Among 9 crystals of space group P-4m2, one with a band gap of 2.44 eV, within 0.10 eV, was to be found. Candidates were calculated one at a time with LDA in FLEUR. The crystal structures had been relaxed with PBEsol before these calculations were made.

The mean atomic mass is already known for every candidate and is listed below:

| candidate | mean atomic mass (u) |
|---|---|
| MgHgS2 | 72 |
| Zr2CuSb3 | 102 |
| GaInP2 | 62 |
| Zn2SeS | 60 |
| Zn2GaNiSb2 | 84 |
| ScTaO4 | 48 |
| Nb2FeRuSb2 | 98 |
| MnFeCo3Ni3 | 58 |
| MgZnS2 | 38 |

Among crystals of space group P-4m2, earlier results indicate that the band gap is mostly smaller where the mean atomic mass is higher. This served as a guide in the search.

The first candidate taken was Zr2CuSb3, and its band gap came out as 0.00 eV.

Too low, so the search moved to a lower mean atomic mass, choosing MnFeCo3Ni3 at 58 u. It gave 0.00 eV.

To bring the result up, MgZnS2 was taken next, as its mean atomic mass of 38 u is lower. It gave 2.44 eV.

The target of 2.44 eV is met within the tolerance, so this crystal is the one that was sought.